On the biaxial strain in the (001) plane required for a given volume per atom of MnFe2Ni3 (P2/m)

The aim is to find the biaxial strain in the (001) plane at which the volume per atom of MnFe2Ni3 (P2/m) equals 11.118 Å³, within a tolerance of 0.030 Å³. The calculations use PBEsol in VASP 6.6.1. The set of settings at which calculations were possible is limited to -2, -1, 0, +1 and +2 %.

Calculated at 0 %, the value is 10.754 Å³. The search has so far produced a value that is too low. As stretching a crystal usually gives it more volume, the next run is made at +1 %, which returns 10.923 Å³. The last two results, joined by a straight line, indicate a setting of about +2.2 %. The next run uses the closest available value, +2 %, and gives 11.103 Å³. Since this agrees with the target of 11.118 Å³ to within the tolerance, the search concludes after three runs.